Using GPAW with HSE06@PBE, we calculate the ionisation energy of 14 films with (11-20) faces one at a time, until one reaches 4.63 eV within 0.20 eV. Before these calculations, the crystal structures were relaxed with LDA. Below, each candidate is listed with its band gap from earlier calculations.

| candidate | crystal structure | film | band gap (eV) |
|---|---|---|---|
| Y3C2Br(11-20) | P-3m1 | 7.2 Å | 1.095 |
| RbLiO(11-20) | P6_3/mmc | 6.8 Å | 2.254 |
| MgCdS2(11-20) | P3m1 | 4.0 Å | 3.982 |
| Na2BrCl(11-20) | R-3m | 8.0 Å | 5.227 |
| YAlO3(11-20) | P3m1 | 9.9 Å | 4.388 |
| LiGaO2(11-20) | R-3m | 8.7 Å | 4.411 |
| MgHgSe2(11-20) | P3m1 | 4.3 Å | 3.034 |
| Ba2PCl(11-20) | R-3m | 4.6 Å | 1.875 |
| NaSnP(11-20) | P6_3mc | 3.8 Å | 1.227 |
| GaAlP2(11-20) | P3m1 | 7.6 Å | 2.531 |
| LiBSe2(11-20) | P3m1 | 8.8 Å | 2.184 |
| MgSnSeS(11-20) | R3m | 3.9 Å | 3.037 |
| Al2Ga2In2As5P(11-20) | – | 8 Å, P at the surface | 1.737 |
| Al2CO(11-20) | P-6m2 | 5.1 Å | 2.741 |

For films with (11-20) faces, earlier results mostly pair a larger band gap with a higher ionisation energy. Candidates are picked with this in mind. A first run on MgHgSe2(11-20) yields 6.49 eV. With the result too high, we turn to NaSnP(11-20), which has a smaller band gap (1.227 eV). Result: 4.13 eV. A linear estimate based on the last two results gives a band gap of about 1.610 eV. Of the remaining crystals, Al2Ga2In2As5P(11-20) is closest at 1.737 eV, and its result is 5.55 eV. Of all the crystals tried in three runs, NaSnP(11-20) came closest, at 4.13 eV. The results and the rule guiding the search point to a band gap between 1.227 eV and 1.737 eV for the wanted crystal, yet no untried candidate lies in that window, so the search stops without a match.